Finding the biaxial strain in the (111) plane that gives Ni3Pt (Cu3Au type) a chosen magnetocrystalline anisotropy per volume

We want to find the biaxial strain in the (111) plane at which Ni3Pt (Cu3Au type) has a magnetocrystalline anisotropy per volume of 1.90 MJ/m³, give or take 0.10 MJ/m³. To do so, we run calculations with PBEsol in VASP. It helps to keep in mind that the calculations cover just -1, 0, +1 and +2 %, and nothing beyond these settings.

At +1 %, the starting point, the result is 0.78 MJ/m³. This falls short of the target. One result alone cannot tell us the direction to go, so we try -1 % next and get -0.55 MJ/m³. Drawing a straight line through the two most recent results points to about +2.7 %. We take the closest setting, +2 %, and get 1.87 MJ/m³. This is close enough to the target of 1.90 MJ/m³, so the search stops after three runs.